Films with (010) faces: a search by ionisation energy

Which of these 11 films with (010) faces has an ionisation energy of 6.2 eV, within 0.1 eV? We calculate the ionisation energy for one candidate at a time, using PBE in CP2K.

Here is the band gap for each candidate, as found in earlier calculations:

| candidate | crystal structure | film | band gap (eV) |
|---|---|---|---|
| Si2N2O(010) | Cmc2_1 | 11.1 Å | 3.4 |
| Ga5InAs6(010) | Cm | 6.2 Å | 0.4 |
| SiGeN2O(010) | Cc | 8.5 Å | 2.2 |
| KCdCl3(010) | Pnma | 8.1 Å | 3.7 |
| Ba2Sn(010) | Pnma | 11.4 Å | 0.2 |
| AlBN2(010) | – | 10 Å, Al at the surface | 2.1 |
| TaNO(010) | P2_1/c | 10.1 Å | 0.7 |
| MgZn2O3(010) | Imm2 | 9.8 Å | 1.7 |
| Y2ScNbO7(010) | Cm | 9.6 Å | 3.7 |
| AlGa2SbP2(010) | – | 12 Å, Sb at the surface | 0.2 |
| Si2Ge3Sn(010) | Imm2 | 6.1 Å, H-capped | 0.9 |

Earlier results tell us something useful about films with (010) faces: when the band gap is larger, the ionisation energy is mostly higher as well. This guides which candidate we pick.

First we calculate Ga5InAs6(010) and get an ionisation energy of 5.0 eV.

We are below the target, which points to a larger band gap. The next candidate is MgZn2O3(010), with a band gap of 1.7 eV, and it gives 6.2 eV.

This crystal meets the target of 6.2 eV, so no more candidates need to be checked. In total the search took two runs.